The question is simple: for which biaxial strain in the (110) plane does the density of VO2 (rutile) come to 4.859 g/cm³, within a margin of 0.020 g/cm³? Calculations with PBEsol in Quantum ESPRESSO supply the answer. The calculations can only be run at a fixed set of settings, however: -2.4, -1.2, 0, +1.2 and +2.4 %.

A first calculation at 0 % comes out at 4.769 g/cm³.

Because stretching a crystal usually lowers its density, a value that is too low points towards -1.2 %. Running that setting yields 4.862 g/cm³.

That settles it: -1.2 % gives 4.862 g/cm³, close enough to 4.859 g/cm³, after two runs.

To hit 4.859 g/cm³ exactly, interpolation between the runs suggests a setting of about -1.16 %.